To find which of 13 crystals of space group P-62m came to an elastic constant C11 of 467 GPa, within 20 GPa, candidates were calculated singly in UPET with PET-MAD-S 1.6.

The following table lists the mean nearest-neighbour distance of every candidate, as obtained in earlier calculations.

| candidate | mean nearest-neighbour distance (Å) |
|---|---|
| HfRhSi | 2.563 |
| YAgSi | 2.787 |
| Ta2WN3 | 2.053 |
| ScIrAs | 2.596 |
| HfRuC | 2.363 |
| Rb5AgSe3 | 3.074 |
| YMgAg | 2.932 |
| Y3GeF5 | 2.320 |
| Rb5CuSe3 | 2.979 |
| Rb5AuSe3 | 3.061 |
| ZrHf5N6 | 2.256 |
| Ga2InAg3C3 | 2.082 |
| CaZrAg2Pb2 | 2.938 |

For crystals of space group P-62m, earlier results indicated that the elastic constant C11 was mostly lower where the mean nearest-neighbour distance was larger. This rule guided the search.

The calculation for Ta2WN3, the starting candidate, gave 546 GPa. Too high. The search moved to a larger mean nearest-neighbour distance and chose ZrHf5N6, at 2.256 Å, which gave 456 GPa. As this crystal met the target of 467 GPa, it was taken as the result of the search.